The aim is to find the strain along [0001] under uniaxial stress that brings the band gap of B2SbP (R3m) to 1.482 eV, within 0.010 eV. Each run is a PBE0@PBE calculation in GPAW 26.7.0. These calculations start from structures that had already been relaxed with PBEsol. For reference, the available settings are -3, -1.5, 0, +1.5 and +3 %, and no others.

The first run, at 0 %, gives 1.563 eV. Since the result is too high and the direction is not yet known, the next run is at -3 %. It yields 1.659 eV. A straight line through the last two runs reaches the target at about +2.5 %. The nearest available setting is +3 %, which gives 1.371 eV.

Since the runs at 0 % and +3 % bracket the target, we try +1.5 %, which lies between them. The result is 1.476 eV. The value is now close enough to 1.482 eV, and the search ends after four runs. By interpolation, the value would equal 1.482 eV at about +1.40 %.

The table below lists every run described above, in the order in which they were made.

| strain (%) | band gap (eV) |
|---|---|
| 0 | 1.563 |
| -3 | 1.659 |
| 3 | 1.371 |
| 1.5 | 1.476 |